### NbVO4 (P2_1): mean nearest-neighbour distance against strain along [100] under uniaxial stress

Task: find the strain along [100] under uniaxial stress at which NbVO4 (P2_1) has a mean nearest-neighbour distance of 1.9778 Å, within 0.0005 Å. The runs use PBEsol in VASP. We can run the calculation at 0, +1, +2 and +3 % only.

First run: 0 %. Result: 1.9743 Å. The value so far is too low. We know that stretching a crystal usually moves its atoms apart. So the next setting is +2 %. It gives 1.9809 Å.

A straight line through the last two runs reaches the target at about +1.1 %. The nearest available setting is +1 %. It gives 1.9781 Å. This is within the tolerance of the target value. We stop here after three runs.